### Adjustment of the thickness of a film with (10-10) faces for a chosen ionisation energy of CdTe (wurtzite)

I searched for the thickness of a film with (10-10) faces at which the calculated ionisation energy of CdTe (wurtzite) equals 4.910 eV within 0.007 eV. All runs used PBE in CP2K. Only a fixed set of settings could be run, namely 4, 8.1, 12.1 and 16.2 Å.

The first run, at 12.1 Å, gave 4.924 eV.

The value was too high. Since one run alone does not indicate the direction, a second run followed at 16.2 Å, giving 4.906 eV. Since this value lies within the tolerance, no further runs were needed, and the search took two runs in total.